This search looks for the strain along [100] under uniaxial stress that brings the mean nearest-neighbour distance of Ba2NbGaO6 (P4/mmm) to 2.1338 Å, with a tolerance of 0.0007 Å, using r2SCAN calculations run in the unnamed code. The calculations are restricted to the following settings: -2.4, -1.6, -0.8 and 0 %.

The first run, at 0 %, gives 2.1432 Å. With the value too high, the choice of the next setting follows from the fact that stretching a crystal usually moves its atoms apart. Accordingly, −0.8 % is tried next, and it yields 2.1383 Å.

From a straight line through the latest two values, the target falls at roughly −1.53 %. Running the nearest setting, −1.6 %, gives 2.1335 Å. Since this matches the target of 2.1338 Å within the tolerance, no further runs are needed.